The question in this section is which of 13 crystals that contain bismuth has a maximum zone-centre phonon frequency without LO shift of 255.61 cm⁻¹, to within 5.00 cm⁻¹. The maximum zone-centre phonon frequency without LO shift was calculated one candidate at a time with optB88-vdW in CP2K 2026.2.

The mean nearest-neighbour distance of each candidate is already known from earlier calculations and is listed in the table below.

```
candidate   structure  mean nearest-neighbour distance (Å)
Cs2AgBiCl6      Fm-3m                                 2.93
CuBiTeCl2        Cmcm                                 2.76
Bi2S3            R-3m                                 2.83
SnBiSbTe4         R3m                                 3.15
AlGaBi2          P3m1                                 2.79
GeBiSbTe4         R3m                                 3.05
BiSbBr6            R3                                 2.88
YBi         rock salt                                 3.17
BiSbTeSe2         R3m                                 2.97
In4BiSb3        P-43m                                 2.91
PbBiAsI2        P-6m2                                 3.13
ScBi        rock salt                                 3.02
AlGaBi2         I-42d                                 2.79
```

Among crystals that contain bismuth, previous results show that the maximum zone-centre phonon frequency without LO shift is mostly lower where the mean nearest-neighbour distance is larger, so the choice was guided by the mean nearest-neighbour distance.

The search started with ScBi, giving a maximum zone-centre phonon frequency without LO shift of 176.58 cm⁻¹. The result falls short of the target, so AlGaBi2 (P3m1) was chosen for its smaller mean nearest-neighbour distance (2.79 Å). It gives 272.03 cm⁻¹. Based on a straight line through the last two results, the mean nearest-neighbour distance needed is about 2.83 Å. The closest remaining candidate is Bi2S3 (2.83 Å), giving 252.93 cm⁻¹. This lies close enough to the target of 255.61 cm⁻¹, so the search ended with this crystal after three runs.